## The share of Br replaced by Cl at which Sc2PBr3 (P4/mmm) attains a prescribed mean nearest-neighbour distance

For Sc2PBr3 (P4/mmm), the share of Br replaced by Cl is to be found at which the mean nearest-neighbour distance equals 2.554 Å within 0.004 Å. To this end, a series of calculations is performed in VASP 6.6.1 with PBE. Runs were possible at 0, 33.3, 66.7 and 100 % only, and the discussion below is confined to these settings.

Beginning at 100 %, the first run returns 2.544 Å.

With the initial run placed at the end of the range and its result lying below the target, every remaining candidate setting lies on a single side. Of these, 33.3 % is taken next, and it gives 2.621 Å.

The target therefore lies between the results at 33.3 % and 100 %, so the next calculation is made at 66.7 %, between these two settings. It gives 2.566 Å.

The results for the adjacent settings 66.7 % and 100 % bracket the target of 2.554 Å, and no setting lies between them. Since neither result is within the tolerance, the search concludes without success. The best available setting is 100 %, which gives 2.544 Å, while linear interpolation places the target at about 85 %.

For reference, the following table lists every run in the sequence in which it was performed.

| share replaced (%) | mean nearest-neighbour distance (Å) |
|---|---|
| 100 | 2.544 |
| 33.3 | 2.621 |
| 66.7 | 2.566 |